Which of 14 crystals of space group P2_1/m that contain nitrogen has a band gap of 1.5 eV, within 0.1 eV? The band gap is calculated with PBEsol in VASP, one candidate at a time.

Each candidate's mean nearest-neighbour distance is known from earlier calculations and appears in the following table.

| candidate | mean nearest-neighbour distance (Å) |
|---|---|
| HfSn2N4 | 2.04 |
| LaCN2Cl | 1.84 |
| TaNb2N3 | 2.18 |
| Sc3AlN4 | 2.16 |
| Hf2GeN4 | 1.94 |
| Si2PbN4 | 1.78 |
| YInN2 | 2.33 |
| HfGe2N4 | 1.87 |
| HfSi2N4 | 1.78 |
| Hf3TiN4 | 2.18 |
| ZrHfTiN3 | 2.19 |
| Sc3BN4 | 1.87 |
| Zr2TiN3 | 2.18 |
| ZrHfCN | 2.28 |

Within crystals of space group P2_1/m that contain nitrogen, mean nearest-neighbour distance and band gap mostly move in opposite directions in earlier results, with a larger mean nearest-neighbour distance giving a smaller band gap. This guides which candidate comes next.

Calculated first, TaNb2N3 gives a band gap of 0.0 eV. The value falls short, so the next candidate has a smaller mean nearest-neighbour distance: HfGe2N4 (1.87 Å), giving 1.8 eV. The last two results, joined by a straight line, suggest a mean nearest-neighbour distance of about 1.92 Å. Among the remaining crystals, Hf2GeN4 at 1.94 Å is closest. It gives 1.5 eV. Its result matches the target of 1.5 eV within the tolerance, and the search stops after three runs.